The volume per atom of Nb (bcc) is to be brought to 16.99 Å³, within 0.20 Å³. The required pressure is found by runs with PBEsol, done in the unnamed code. Calculations can be carried out at -1, 0, 7 and 50 GPa, and at no other settings.

The search is started at 0 GPa. The result is 17.50 Å³.
The present value is too high. The side to search is set by a known relation: pressure lowers the volume per atom. Accordingly 50 GPa is used. It yields 14.44 Å³.
By a linear estimate, about 8.3 GPa is needed. This is rounded to 7 GPa. There, 16.89 Å³ is obtained.
The target of 16.99 Å³ is therefore reached within the tolerance. The search stops here.